Biaxial strain in the (001) plane that gives Ba2TiSnO6 (P4/mmm) the wanted mean nearest-neighbour distance

At which biaxial strain in the (001) plane does the mean nearest-neighbour distance of Ba2TiSnO6 (P4/mmm) come to 2.151 Å? The answer is found by calculations with rigid-ion Morse in LAMMPS 22 Jul 2025. A deviation of up to 0.002 Å is accepted. Runs are possible only at the following settings: -2.25, -1.5, -0.75 and 0 %.

The search starts at 0 %. The result is 2.173 Å. The value so far is too high. Since stretching a crystal usually moves its atoms apart, the next setting is taken from the side this points to. That setting is -1.5 %. It gives 2.155 Å. More change in the same direction is needed. The next run uses -2.25 %. It yields 2.145 Å. No available setting meets the tolerance. The neighbouring settings -2.25 % and -1.5 % give results on either side of 2.151 Å. Of the two, -1.5 % comes closest, with 2.155 Å. Linear interpolation places the target near -1.80 %.